Matching a required elastic constant C11 within a set of crystals of three elements

Using LDA in VASP 6.6.1, the elastic constant C11 is calculated for one candidate after another, in order to find which of 14 crystals of three elements reaches 402.81 GPa within 20.00 GPa. For each candidate, the volume per atom has already been calculated. The values are as follows.

```
candidate,structure,volume per atom (Å³)
LiTaO3,cubic perovskite,11.963
Ta2VN3,R32,9.816
NaMoS3,cubic perovskite,20.227
TiBiO3,cubic perovskite,11.783
LiBiF4,R-3m,12.752
K2TeCl6,Fm-3m,26.033
CaAgAs,P6_3/mmc,20.846
Sc2ZnO4,spinel,11.442
In3AsP2,I-4m2,25.674
ZnCdTe2,P-4m2,29.986
Al3AsP2,P3m1,20.906
MgSn2Br6,P-31m,29.436
Al2SbAs,P-4m2,25.520
AgInTe2,I-42d,32.016
```

The choice is guided by earlier results for crystals of three elements: where the volume per atom is larger, the elastic constant C11 mostly takes a smaller value. For LiBiF4, the first candidate, the calculation gives 123.64 GPa. The result lies below the target. The next choice is therefore Ta2VN3, whose volume per atom of 9.816 Å³ is smaller. Its result is 664.43 GPa. A straight line through the last two results puts the target at a volume per atom of about 11.236 Å³. Of the crystals left, Sc2ZnO4 comes nearest, with 11.442 Å³. It gives 260.06 GPa. Since the required volume per atom should lie between 9.816 Å³ and 11.442 Å³, as the results and the guiding rule indicate, and since no untried candidate has a volume per atom in that interval, the search closes without a result. The closest value found was Sc2ZnO4's, 260.06 GPa.